Calculations with HSE06@PBE in GPAW 26.7.0 are used to find the strain along [110] under uniaxial stress at which the minimum direct gap of ZrHfO4 (P-4m2) equals 6.110 eV within 0.020 eV. Geometries come from a prior relaxation with PBE. The choice is limited to 0, +1, +2 and +3 %, since calculations are possible at these settings and at no others.

A first run at 0 % yields 6.346 eV. The first run used the setting at one end of the range, and its result was too high. Only settings on one side remain, so the next run used +1 %, which gave 6.274 eV. Drawing a straight line through the last two results puts the target near +3.3 %. The run at +3 %, the nearest setting, gives 6.058 eV. The target lies between the results at +1 % and +3 %, so +2 % comes next. It gives 6.175 eV. The search ends without a match. The target of 6.110 eV lies between the results for +2 % and +3 %, which are adjacent settings, yet both miss the tolerance. Of the two, +3 % comes closest with 6.058 eV. Linear interpolation puts the target near +2.6 %.